In this exercise, the biaxial strain in the (001) plane is varied until the density of MnFe2Co (P2/m) equals 7.87 g/cm³ within 0.02 g/cm³. The values are calculated with MEAM using LAMMPS 22 Jul 2025. The search is restricted to the settings at which runs can be performed, namely -2, -1, 0, +1 and +2 %.

A first calculation at 0 % gives a value of 8.05 g/cm³. As the value found so far is too high and stretching a crystal usually lowers its density, the search continues with +1 %. The result at this setting is 7.96 g/cm³.

A linear estimate from the last two results places the target near +2.0 %. We therefore run at +2 %, the nearest setting available, and obtain 7.87 g/cm³. This agrees with the target within the tolerance, and the search concludes.